**Target surface energy: a search among films with (111) faces**

Which of 9 films with (111) faces has a surface energy of 0.818 J/m², within 0.090 J/m²? The surface energy is calculated for one candidate at a time, with PBEsol in Quantum ESPRESSO 7.5. Earlier calculations give the mean nearest-neighbour distance for every candidate. These values are listed here.

```
candidate      crystal structure    film  mean nearest-neighbour distance (Å)
SrF2(111)               fluorite  10.0 Å                                2.473
Ge(111)                    Pm-3m   7.7 Å                                2.565
Rb2SbBr6(111)              Fm-3m   6.1 Å                                2.867
Rh(111)                      fcc  19.7 Å                                2.658
Cu(111)                      fcc  10.3 Å                                2.512
Cd3Pd(111)            Cu3Au type   7.2 Å                                2.853
TiPt3(111)            Cu3Au type  11.3 Å                                2.662
FeNi3(111)            Cu3Au type   4.0 Å                                2.388
BaCl2(111)              fluorite   8.4 Å                                3.105
```

For films with (111) faces, earlier results link mean nearest-neighbour distance and surface energy. A larger mean nearest-neighbour distance mostly means a lower surface energy. The next candidate is chosen on that basis.

Starting candidate: Rb2SbBr6(111), with 0.061 J/m².

Too low. So the next pick has a smaller mean nearest-neighbour distance. TiPt3(111), with 2.662 Å, gives 2.032 J/m².

Drawing a straight line through the last two results gives a mean nearest-neighbour distance of about 2.788 Å. Cd3Pd(111), at 2.853 Å, is the nearest candidate left. Its result is 0.770 J/m².

The target was 0.818 J/m². This crystal meets it. No further candidates are needed.